Locating a target Young's modulus among crystals that contain hafnium

Among 9 crystals that contain hafnium, one with a Young's modulus of 66.8 GPa to within 7.0 GPa is sought. Each candidate in turn is calculated with SevenNet-l3i5+D3(BJ) in SevenNet 0.13.0.

The formation energy of every candidate is known from previous calculations and is collected in the following table.

| candidate | structure | formation energy (eV/atom) |
|---|---|---|
| SrHf2PbO6 | Fm-3m | -3.03 |
| Ca2HfSnO6 | P2_1/c | -2.95 |
| ZrHfO4 | Cmmm | -3.46 |
| Hf2SiGeO8 | I-4 | -2.94 |
| Hf2SiGeO8 | I-4m2 | -2.96 |
| HfZn2SnO6 | Cm | -2.13 |
| ZrHf3O8 | P1 | -3.57 |
| Hf2Se3S | P-3m1 | -1.43 |
| ZrHf2S6 | C2/m | -1.68 |

Among crystals that contain hafnium, a higher formation energy has mostly gone together with a lower Young's modulus in earlier results, and the choice of candidates follows this trend. The search starts with ZrHf3O8, which gives 233.6 GPa. This is too high, so a crystal with a higher formation energy comes next: HfZn2SnO6, with a formation energy of -2.13 eV/atom. It gives 119.8 GPa. The last two results, joined by a straight line, point to a formation energy of about -1.46 eV/atom. The next candidate is Hf2Se3S, whose formation energy of -1.43 eV/atom comes closest, and it gives 55.9 GPa. A straight line through the last two results suggests a formation energy near -1.55 eV/atom. ZrHf2S6, at -1.68 eV/atom, is the nearest remaining candidate and yields 69.3 GPa. It is thus the crystal that was looked for.